### Minimum direct gap of SiGe5N8 (Pm) as a function of biaxial strain in the (001) plane

HSE06@PBE calculations with GPAW locate the biaxial strain in the (001) plane giving SiGe5N8 (Pm) a minimum direct gap of 4.030 eV (tolerance 0.030 eV). The underlying crystal structures were obtained by relaxation with r2SCAN. The accessible settings are restricted to -3, -1.5, 0, +1.5 and +3 %.

A first calculation at -3 % yields 4.257 eV. An end setting was tried first, and its result exceeded the target. Settings on one side are left, so -1.5 % is run next, yielding 4.183 eV. A linear estimate from the last two runs points to about +1.6 %. We run the nearest setting, +1.5 %, and obtain 3.857 eV. The linear estimate is about -0.1 %. Its nearest available setting, 0 %, returns 4.042 eV. This is within tolerance of the target, and no further runs are needed.

Runs are summarized below in the sequence in which they were carried out.

<table>
<tr><th>strain (%)</th><th>minimum direct gap (eV)</th></tr>
<tr><td>-3</td><td>4.257</td></tr>
<tr><td>-1.5</td><td>4.183</td></tr>
<tr><td>1.5</td><td>3.857</td></tr>
<tr><td>0</td><td>4.042</td></tr>
</table>